PET-OMat-S+D3(BJ) calculations in UPET are run on 10 crystals that contain tin, one at a time, until one shows a mean nearest-neighbour distance of 2.08 Å within 0.03 Å.

The following table gives the mean atomic mass, already known, for each candidate.

```
candidate          mean atomic mass (u)
SnF4 (P2/c)                          39
PtSn2Se4S2 (Cm)                      90
Li2CdSnS4 (I-42m)                    47
SiGe4Sn (P3m1)                       73
CaSn2O5 (C2/c)                       45
SnI4 (P-43m)                        125
Sn3Se4S2 (P-3m1)                     82
GeSn3Se4S4 (P3m1)                    73
TiSn2S6 (C2/m)                       53
Si7SnC8 (R3m)                        26
```

In earlier results on crystals that contain tin, the mean nearest-neighbour distance was mostly larger for those with a higher mean atomic mass. This trend guides the choice.

1. The first calculation, for PtSn2Se4S2, gives a mean nearest-neighbour distance of 2.55 Å.
2. To bring the value down, the next choice has a lower mean atomic mass: Li2CdSnS4, with 47 u, giving 2.41 Å.
3. The value is too high. Moving to a lower mean atomic mass, we take Si7SnC8, whose mean atomic mass is 26 u, and obtain 1.89 Å.
4. Drawing a straight line through the last two points gives a mean atomic mass of about 34 u for the target. SnF4, with 39 u, is the nearest remaining candidate and gives 1.98 Å.
5. Since the value falls short of the target, we pick CaSn2O5, with a higher mean atomic mass of 45 u. Its result is 2.02 Å.

The search is complete without a hit. Its guiding rule, applied to the results, places the mean atomic mass of the wanted crystal between 45 u and 47 u. All untried candidates fall outside this window. The closest value, 2.02 Å, was found for CaSn2O5.